Picking a candidate from crystals that contain indium with a given Young's modulus

To find which of 9 crystals that contain indium has a Young's modulus of 98.89 GPa within 8.00 GPa, I calculated the Young's modulus for one candidate at a time with MACE-MPA-0 in MACE. The volume per atom of every candidate is available from previous calculations, listed below.

```
candidate	structure	volume per atom (Å³)
GaIn2Sb2P	Imm2	30.498
In6SbAs5	P3m1	30.781
In2AsO5	P-1	13.920
Sc3AlIn3N7	Cm	11.732
Ga2InAs2P	I-4m2	24.589
AlIn2TlSbAs3	Cm	29.874
Y2ScInN4	R-3m	13.491
Ga3In4As5P2	R3m	26.406
AlGaInSb3	P3m1	31.822
```

A rule of thumb from earlier work on crystals that contain indium: where the volume per atom is larger, the Young's modulus is mostly lower. This guides the choice here. First up is Ga2InAs2P, with a Young's modulus of 78.93 GPa. Too low. A smaller volume per atom should help, so In2AsO5 is next, with a volume per atom of 13.920 Å³, and it gives 104.34 GPa. So this crystal is the one, found after two runs.